Searching crystals of space group P422 for a target volume per atom

We search 12 crystals of space group P422 for a volume per atom of 9.29 Å³, allowing 0.50 Å³. One candidate at a time is calculated with PBEsol in VASP.

Each candidate comes with its mean atomic mass, which is already known:

| candidate | mean atomic mass (u) |
|---|---|
| ZrHfGe2S8 | 56.0 |
| ZrHfTa2S8 | 74.0 |
| Cr8BC3 | 38.6 |
| Al8Cu2PtIr | 60.9 |
| In8CoCuPd2 | 104.5 |
| Zn2Al8NiCu | 39.1 |
| ZrHfV2O8 | 41.6 |
| CoPtW8Si2 | 148.4 |
| ZrVS8 | 39.9 |
| ZrVTe8 | 116.3 |
| Cr8B3C | 38.4 |
| TaNbSe8 | 90.6 |

The choice of candidate rests on a trend from earlier results for crystals of space group P422. Those with a higher mean atomic mass mostly show a larger volume per atom.

We start with ZrHfTa2S8 and obtain 19.10 Å³. Too high, so we move to a lower mean atomic mass. For Cr8B3C, with 38.4 u, the result is 9.00 Å³. This is the crystal sought. It was found after two runs.